The aim is to find the biaxial strain in the (0001) plane that brings the volume per atom of SrCeO3 (P3m1) to 15.02 Å³, with a tolerance of 0.04 Å³. Runs were done with PBE+U in the unnamed plane-wave code. Calculations can be carried out at -4.5, -3, -1.5 and 0 % only.

The first run, at 0 %, gives 15.72 Å³.

The value so far is too high. Since stretching a crystal usually gives it more volume, the next run uses −1.5 %, which gives 15.49 Å³.

The linear estimate based on the last two points is about −4.6 %. Since −4.5 % is the nearest setting that can be used, it was run next and yields 15.01 Å³.

This falls within the tolerance, so the search is complete after three runs.

The table below lists every run mentioned above, in the sequence in which the runs were made.

| strain (%) | volume per atom (Å³) |
|---|---|
| 0 | 15.72 |
| −1.5 | 15.49 |
| −4.5 | 15.01 |